Crystals of space group R3m that contain bismuth: locating a crystal with a chosen bulk modulus

Target: a bulk modulus of 91 GPa, within 3 GPa. Candidates: 15 crystals of space group R3m that contain bismuth. Method: PET-MAD-S 1.6 in UPET, one candidate per run. Known values of formation energy from earlier calculations:

<table>
<tr><th>candidate</th><th>formation energy (eV/atom)</th></tr>
<tr><td>SrHfBiSb</td><td>-0.809</td></tr>
<tr><td>BaSrHf2Pt4Bi4</td><td>-0.855</td></tr>
<tr><td>BaHfBiAs</td><td>-0.979</td></tr>
<tr><td>Al8Bi4AsP3</td><td>-0.227</td></tr>
<tr><td>CdSnBiSb</td><td>-0.028</td></tr>
<tr><td>ZnSnBi2</td><td>0.050</td></tr>
<tr><td>ZnSiBi2</td><td>0.213</td></tr>
<tr><td>AlInBiP</td><td>-0.127</td></tr>
<tr><td>BaHfBiP</td><td>-0.995</td></tr>
<tr><td>Y2PdPtBi2</td><td>-1.126</td></tr>
<tr><td>HgSnBi2</td><td>0.123</td></tr>
<tr><td>Bi7As</td><td>0.008</td></tr>
<tr><td>Zr2Rh2BiSb</td><td>-0.988</td></tr>
<tr><td>InBBiAs</td><td>0.221</td></tr>
<tr><td>V6BiSb3</td><td>-0.115</td></tr>
</table>

In earlier results for crystals of space group R3m that contain bismuth, a lower bulk modulus mostly comes with a higher formation energy. Candidates are chosen with this in mind.

A first calculation, for Al8Bi4AsP3, gives 56 GPa. Since the value is too low, we try SrHfBiSb. Its formation energy of -0.809 eV/atom is lower. The result is 52 GPa. For SrHfBiSb, the value went the wrong way. The formation energy alone does not decide the result. We continue. Since the value is too low, we try Y2PdPtBi2. Its formation energy of -1.126 eV/atom is lower. The result is 91 GPa. The result is close enough to 91 GPa, so this is the crystal looked for.